The search is for a crystal among 10 crystals of space group P-43m whose estimated Vickers hardness is 5.67 GPa, within 0.20 GPa. Candidates are calculated one at a time with PBEsol in the unnamed plane-wave code.

Earlier calculations give the bulk modulus of each candidate, as listed below.

| candidate | bulk modulus (GPa) |
|---|---|
| AlIn3N4 | 151 |
| In4PN3 | 110 |
| Al4As3P | 76 |
| Si3Ge5 | 78 |
| Si3Sn5 | 55 |
| SiGe7 | 71 |
| Ga4Sb3As | 55 |
| Ga4PN3 | 147 |
| Ga4SbAs3 | 63 |
| Si5Ge3 | 84 |

Since earlier results for crystals of space group P-43m mostly pair a higher bulk modulus with a higher estimated Vickers hardness, the candidates are chosen accordingly.

For In4PN3, the first candidate, the calculated estimated Vickers hardness is 6.31 GPa.

This is too high, so a crystal with a lower bulk modulus comes next: Si5Ge3, with a bulk modulus of 84 GPa. It gives 8.78 GPa.

The rule of thumb fails for Si5Ge3, whose result lies further from the target. Other things besides the bulk modulus matter, and the search continues. To bring the value down, a crystal with a lower bulk modulus is needed. Si3Sn5, with 55 GPa, gives 4.75 GPa.

A linear estimate from the last two results places the target near a bulk modulus of 62 GPa. The closest remaining candidate is Ga4SbAs3, at 63 GPa, which yields 5.80 GPa.

The value matches 5.67 GPa within the tolerance, so this is the crystal sought.